The goal is a band gap of 2.76 eV for KNbO3 (R3m), within 0.01 eV. We look for the biaxial strain in the (0001) plane that gives it. The runs use SCAN in VASP 6.6.1. Nothing between the listed points is computed. The available settings are -1, 0, +1 and +2 %.

At +2 %, the first run gives 2.91 eV. With the extreme setting yielding an excessive value in the first run, the remaining candidates all lie on a single side. The subsequent calculation at 0 % returns 2.78 eV. The trend is right. We just need more of it, so we run at -1 %. That gives 2.71 eV. Look at -1 % and 0 %, which sit next to each other. The target 2.76 eV falls between their results. But neither one is close enough. Of the two, 0 % comes closest, at 2.78 eV. Drawing a line between them, we would hit the target near -0.3 %.